This section determines the biaxial strain in the (11-20) plane that gives ZnS (P6_3mc) a density of 4.18 g/cm³, within 0.01 g/cm³, from PBEsol calculations in GPAW. The available settings are limited to -0.8, 0, +0.8 and +1.6 %.

The first run, at −0.8 %, gives 4.25 g/cm³.

We know that stretching a crystal usually lowers its density. As the present value is too high, the search continues with 0 % and obtains 4.21 g/cm³.

From a straight line through the two most recent runs, the target lies at roughly +0.60 %. At +0.8 %, the closest available setting, we find 4.18 g/cm³.

This satisfies the tolerance, and the search concludes.